Sought: the biaxial strain in the (100) plane at which AlCuSe2 (I-42d) has a minimum direct gap of 2.35 eV, within 0.01 eV. Calculated with HSE06 in the unnamed code. Geometries come from a prior relaxation with r2SCAN. The settings open to calculation are -2, -1, 0, +1 and +2 %, and no others.

The first run, at -1 %, gives 2.32 eV.

Too low. With one run the direction is unknown, so a second run is made at 0 %: 2.29 eV.

A linear estimate through the last two results gives about -2.0 %. Nearest available is -2 %: 2.35 eV.

The result is within the tolerance, and the search stops.